The mean nearest-neighbour distance of SrTi2SnS6 (P4/mmm) depends on the pressure. Runs with MACE-MPA-0 in MACE are used to find where it comes to 2.507 Å, within 0.003 Å. Runs can only be done at 0, 2, 4 and 6 GPa. Nothing in between is available.

Starting at 2 GPa, the calculation returns 2.540 Å. The value so far is too high. Since pressure usually brings the atoms closer together, the next run moves to 4 GPa, which gives 2.522 Å. A straight line through the two latest runs crosses the target at about 5.7 GPa. The run at 6 GPa, nearest to this, gives 2.506 Å. This meets the tolerance, which ends the search after three runs.